At what pressure does Y3Sc4InN8 (Pm) reach a lattice parameter b of 3.307 Å, to within 0.002 Å? Calculations with PBE in VASP can settle this. Only the following settings are available for the runs: 0, 1.5, 3 and 6 GPa.

At 0 GPa the result is 3.324 Å. The value so far is too high. Since pressure usually shortens the lattice parameters, the next setting to try is 3 GPa, and that gives 3.306 Å. The result is within the tolerance around the target, which ends the search after two runs.